We search 11 crystals of space group P3m1 for one with a Fermi velocity of 2.42 ×10⁵ m/s within 0.20 ×10⁵ m/s, calculating the Fermi velocity with TPSS in VASP for one candidate at a time. The structures come from a prior relaxation with PBEsol.

The table collects the mean atomic mass of the candidates, which we know before starting.

```
candidate  mean atomic mass (u)
Hg2AsBr                  139.00
Mn2SeS                    55.23
Hg2AsCl                  127.89
HfTiCN                    63.09
CuSbSe2                   85.81
HfMoCN                    75.11
Hg2AsF                   123.78
Hg2AsI                   150.75
TiTaCN                    63.71
TiNbCN                    41.70
TiVCN                     31.21
```

For crystals of space group P3m1, earlier results link a higher mean atomic mass to a higher Fermi velocity in most cases, which directs the search.

A first calculation for Hg2AsBr gives 6.86 ×10⁵ m/s.

Being above the target, this points to a crystal with a lower mean atomic mass, and Mn2SeS, at 55.23 u, yields 1.58 ×10⁵ m/s.

The last two results place the target at a mean atomic mass of about 68.56 u on a straight line. Nearest among the remaining crystals is TiTaCN (63.71 u), which gave 2.60 ×10⁵ m/s.

This meets the target: TiTaCN gives 2.60 ×10⁵ m/s, and the search takes three runs.